Which pressure gives the target volume per atom in MoPbO3 (cubic perovskite)

For MoPbO3 (cubic perovskite), the volume per atom is to be brought to 12.334 Å³ within 0.020 Å³ by choosing the pressure. Runs use PET-OMAD-S in UPET. Calculations are limited to 0, 2, 4 and 6 GPa.

The search begins at 0 GPa, which gives 12.583 Å³.

2 GPa is tried next because the value so far is too high and pressure lowers the volume per atom. The result is 12.460 Å³.

A straight line through the two latest points meets the target at roughly 4.0 GPa. Next is 4 GPa, the nearest available, giving 12.343 Å³.

This is close enough: 12.343 Å³ at 4 GPa. Three runs were needed.